Which of 13 crystals of space group R3m has a bulk modulus of 108 GPa, within 6 GPa? The bulk modulus is calculated with SevenNet-l3i5+D3(BJ) in SevenNet, one candidate at a time.

The candidates and their volumes per atom, known from earlier runs:

```
candidate   volume per atom (Å³)
HfSiC2                    13.054
Cs2GeI3Cl3                36.430
MgZn3HgS5                 21.263
LuScNi2Sb2                19.112
MgHgTeSe                  31.030
MgZnSe2                   24.293
Sb2Te2S                   28.054
Cs2SI3Br3                 38.447
Ga3In2As4N                22.474
Ti2Si3C5                  11.184
RbLiBrCl                  26.447
BiSbTeSe2                 28.758
BaSrSO                    23.891
```

Within crystals of space group R3m, earlier results suggest that a larger volume per atom mostly means a lower bulk modulus. Candidates picked with that in mind. The first crystal calculated is MgZnSe2, giving 53 GPa. Too low, so next a crystal with a smaller volume per atom: HfSiC2 (volume per atom 13.054 Å³), which gives 163 GPa. A straight line through the last two results puts the target at a volume per atom of about 18.674 Å³. Nearest of those left is LuScNi2Sb2, at 19.112 Å³, and it gives 121 GPa. The last two results, joined by a straight line, meet the target at a volume per atom of about 20.987 Å³. Of the remaining crystals, MgZn3HgS5 (21.263 Å³) is closest. It gives 68 GPa. Nothing found after four runs. The results and the guiding rule place the wanted volume per atom between 19.112 Å³ and 21.263 Å³. No candidate left untried lies there. Nearest was LuScNi2Sb2, with 121 GPa.